Which pressure gives ZrHfSe4 (P-4m2) the lattice parameter a we want

Here's the question. At what pressure does the lattice parameter a of ZrHfSe4 (P-4m2) reach 4.542 Å, within 0.002 Å? We answer it with PBEsol calculations in GPAW. Runs are possible at 0, 1, 2 and 3 GPa. That's the full list.

The first run is at 3 GPa, and it gives 4.529 Å.

So far the value is too low. We know that pressure usually shortens the lattice parameters. So the next setting is 2 GPa. It gives 4.543 Å.

This one is within the tolerance. So we are finished. It took two runs.

Interpolated between the runs, the setting for exactly 4.542 Å is about 2.07 GPa.